At what strain along [001] under uniaxial stress is the mean nearest-neighbour distance of Mg3Al2N4 (C2/c) equal to 1.984 Å, within 0.001 Å? PBE calculations in GPAW 26.7.0 give the answer. The search is limited to -3, -1.5, 0, +1.5 and +3 %, as runs at other settings are not possible.

The search starts at 0 %, with a result of 1.989 Å. So far the result is too high. Because stretching a crystal usually moves its atoms apart, the search moves to -3 %, which gives 1.975 Å.

A straight line through the last two runs reaches the target at about -1.1 %. The nearest available setting is -1.5 %, which gives 1.984 Å. This meets the target of 1.984 Å within the tolerance, and the search ends after three runs.